Which of 13 crystals of two elements has a longitudinal speed of sound of 5.60 km/s, to within 0.10 km/s? To answer this, the longitudinal speed of sound is calculated for one candidate at a time, with PBEsol in VASP.

Each candidate's mean nearest-neighbour distance, known from earlier work of this kind, is given in the table that follows.

| candidate | mean nearest-neighbour distance (Å) |
|---|---|
| AgAu3 (Cu3Au type) | 2.878 |
| Li3P (P6_3/mmc) | 2.458 |
| TaPd3 (Cu3Au type) | 2.769 |
| Nb3Os (Pm-3n) | 2.629 |
| RhPb (P6/mmm) | 2.771 |
| SiO2 (P1) | 1.622 |
| MnSn2 (P4/mmm) | 2.764 |
| LiPt2 (cubic Laves) | 2.747 |
| V3Au (Pm-3n) | 2.475 |
| ScAu4 (I4/m) | 2.868 |
| SnO2 (Pbca) | 2.054 |
| SnSe2 (Pbca) | 2.587 |
| TaMo2 (I4/mmm) | 2.730 |

For crystals of two elements, previous results indicate that the longitudinal speed of sound is mostly lower where the mean nearest-neighbour distance is larger. The search makes use of this when choosing the next crystal. The first candidate is ScAu4, whose longitudinal speed of sound comes out as 3.74 km/s. Since the value falls short of the target, the next candidate should have a smaller mean nearest-neighbour distance. This is Li3P, at 2.458 Å, which yields 7.73 km/s. Assuming a straight line through the last two results gives an estimated mean nearest-neighbour distance of 2.677 Å. Of the candidates still open, Nb3Os, with 2.629 Å, is closest. It gives 5.65 km/s. This is the crystal that was sought, so the search stops after three runs.